Task: find the biaxial strain in the (111) plane at which the mean nearest-neighbour distance of Nb4AlTe8 (F-43m) reaches 2.6933 Å, within 0.0020 Å. Calculations use PBEsol in VASP 6.6.1. The available settings are limited to -3, -1.5, 0, +1.5 and +3 %, and no runs are possible in between.

A first run at 0 % gives a value of 2.6780 Å. Status: the value is too low. It is known that stretching a crystal usually moves its atoms apart. Setting +1.5 % lies on the side this indicates, and its result is 2.6846 Å. The last two runs, joined by a straight line, point to roughly +3.5 %. Run at +3 %: 2.6940 Å. The search ends here, since the result is close enough to the target. Total: three runs.